# Which pressure gives Na3InF6 (Fm-3m) the wanted maximum zone-centre phonon frequency without LO shift

The maximum zone-centre phonon frequency without LO shift of Na3InF6 (Fm-3m) depends on the pressure. Which pressure gives 742 cm⁻¹, within 10 cm⁻¹? MACE-MPA-0+D3(BJ) calculations in MACE 0.3.16 are used to find out. Runs are available only at 0, 5, 10 and 20 GPa.

Run 1 at 0 GPa gives 534 cm⁻¹. Since the first value was too low and came from an end setting, the search can only move one way. It moves to 10 GPa, which gives 647 cm⁻¹. By a straight line through the last two results, the target lies near 18.4 GPa. So the next run is at 20 GPa. It gives 744 cm⁻¹. This meets the target of 742 cm⁻¹. No further runs.